The aim is to find the biaxial strain in the (001) plane for which GaAlN2 (P-4m2) has a band gap of 4.14 eV, with a tolerance of 0.01 eV. Each run is a calculation with HSE06 in VASP. The atomic positions and cell shapes were taken from a prior relaxation with PBEsol. Keep in mind that runs exist for 0, +0.8, +1.6 and +2.4 % only.

The search begins with a run at 0 %. The result is 4.18 eV.

With the first run at the edge of the range and its value too high, there is just one direction left. We continue with +1.6 % and obtain 4.10 eV.

From a linear estimate based on the last two runs, the target should lie at about +0.80 %. Running at +0.8 %, the closest available setting, gives 4.14 eV.

The result lies within the tolerance, and no further runs are needed.